# Screening crystals of space group I-4m2 by elastic constant C11

The task is to find, among 12 crystals of space group I-4m2, a crystal with an elastic constant C11 of 137.92 GPa, to within 9.00 GPa. Each candidate is calculated separately with PET-MAD-S 1.6 in UPET 0.3.1.

The following table gives the volume per atom of the candidates, taken from earlier calculations.

```
candidate   volume per atom (Å³)
Hg5SeS4                   26.841
AlB2N3                     7.267
Be2Cd3Se4S                22.933
AlGa4As5                  22.845
Si5Ge2C3                  13.796
ZnHg4S5                   24.669
Si5Sn                     22.329
Ga2InN3                   12.678
GaIn2P3                   23.796
In2CuSbS2                 25.317
Al5Sb3As2                 26.765
AlGa2As2N                 18.451
```

Earlier results for crystals of space group I-4m2 suggest a rule. Those with a larger volume per atom mostly show a lower elastic constant C11, and this steers the choice. First we calculate AlGa2As2N: the elastic constant C11 is 170.81 GPa. We need a lower value and therefore a larger volume per atom. The next candidate, AlGa4As5 (22.845 Å³), yields 125.43 GPa. The last two results, joined by a straight line, point to a volume per atom near 21.636 Å³. Running Si5Sn, whose volume per atom of 22.329 Å³ is the nearest among those left, gives 141.96 GPa. This is the crystal the search was looking for.